The aim is to find, among 10 crystals of the Cu3Au type, a crystal with a transverse speed of sound of 3.302 km/s, to within 0.080 km/s. Each candidate is calculated in turn with PET-OMat-S in UPET 0.3.1.

Known mean nearest-neighbour distances from earlier calculations, one per candidate:

| candidate | mean nearest-neighbour distance (Å) |
|---|---|
| Co3Ru | 2.535 |
| AcLa3 | 3.802 |
| MnNi3 | 2.515 |
| Co3Au | 2.616 |
| Cd3Ni | 2.953 |
| Al3Cu | 2.771 |
| FePd3 | 2.749 |
| Co3Rh | 2.561 |
| VAu3 | 2.916 |
| Mg3Ni | 2.919 |

Guide for the choice: in earlier results for crystals of the Cu3Au type, crystals with a larger mean nearest-neighbour distance have mostly had a lower transverse speed of sound.

The search begins with Mg3Ni, with a transverse speed of sound of 2.926 km/s. Too low. I pick FePd3, with a smaller mean nearest-neighbour distance of 2.749 Å, and get 2.487 km/s. The result of FePd3 moved away from the target, against the rule of thumb, so the mean nearest-neighbour distance is not all that counts. Since the value falls short, I move to a smaller mean nearest-neighbour distance and choose MnNi3 (2.515 Å). The result is 3.257 km/s. This is the crystal I was looking for, so the search ends here.